## The share of Ge replaced by Si that brings GeP (single layer) to the wanted mean nearest-neighbour distance

At what share of Ge replaced by Si does GeP (single layer) reach a mean nearest-neighbour distance of 2.346 Å, to within 0.004 Å? I run PBEsol calculations in GPAW to answer that. The available runs cover 0, 16.7, 66.7, 83.3 and 100 %, with nothing in between.

At 16.7 %, the first run comes out at 2.327 Å. Too low so far, and one point does not show which way to move. A second run at 66.7 % gives 2.280 Å. The last step goes the wrong way, so I try 0 %, on the other side. It gives 2.347 Å. This meets the target 2.346 Å within the tolerance, so no further runs are needed.

For reference, this table collects every run from the text above, in the order in which I ran them.

\begin{tabular}{lr}
\hline
share replaced (\%) & mean nearest-neighbour distance (Å) \\
\hline
16.7 & 2.327 \\
66.7 & 2.280 \\
0 & 2.347 \\
\hline
\end{tabular}